The task is to find the pressure at which the mean nearest-neighbour distance of Si7C3 (Imm2) reaches 1.969 Å, within 0.010 Å. This is answered by calculations with PBEsol in VASP 6.6.1. Only the settings 0, 4, 8 and 16 GPa are available for the runs.

The search begins at 0 GPa, where the result is 2.032 Å. The current value is too high. It is known that pressure usually brings the atoms closer together, so the search continues with 8 GPa, which yields 1.996 Å. A linear estimate from the last two results places the target at about 14.0 GPa. The closest setting available, 16 GPa, gives 1.939 Å. Neither 8 GPa nor 16 GPa gives a result within the tolerance, although the target of 1.969 Å lies between them and they are neighbours among the available settings. The nearer one is 8 GPa, with 1.996 Å. By linear interpolation, the target would be reached at about 11.8 GPa.